Among 12 crystals that contain aluminium, the one with a volume per atom of 14.19 Å³, within 0.50 Å³, was sought. The volume per atom was calculated for one candidate at a time at the PET-OMAD-S level with UPET 0.3.1.

The table below summarizes the mean atomic mass of the candidates, which was known prior to the search.

```
candidate,structure,mean atomic mass (u)
Al5CuIr,P-6m2,56
AlGa2InAs2N2,Cm,57
AlB2,P6/mmm,16
Al2InSbAs2,Imm2,73
AlAg,Pm,67
YSc3Al2N6,P3m1,30
SrAl2C2,P-3m1,33
Al2Ga3As5,Cm,64
LiAl2Cu,Heusler,31
TiAlPt2,P4mm,116
AlGa3InP5,R3m,51
YSc2AlN4,P1,33
```

Candidates were selected with the help of earlier results for crystals that contain aluminium, which show that a higher mean atomic mass mostly coincides with a larger volume per atom. A value of 26.36 Å³ was obtained for the first candidate, Al2InSbAs2. A crystal with a lower mean atomic mass was required, since the result was too high. For YSc3Al2N6, with 30 u, the calculation yielded 10.69 Å³. As the value was too low, Al5CuIr was taken next because of its higher mean atomic mass of 56 u. A value of 14.85 Å³ was obtained. According to a linear estimate, the target corresponded to a mean atomic mass of about 52 u. The next candidate was AlGa3InP5 (51 u), which gave 21.20 Å³. Contrary to expectation, the value obtained for AlGa3InP5 lies further from the target, showing that the mean atomic mass alone does not govern the outcome. The search was continued. Since the value exceeded the target, LiAl2Cu, with a lower mean atomic mass of 31 u, was calculated next, yielding 13.36 Å³. This result is too low, so a crystal with a higher mean atomic mass was chosen next: SrAl2C2, whose mean atomic mass is 33 u. It gave 13.95 Å³. With this value, the crystal sought was found, and no further candidates were examined.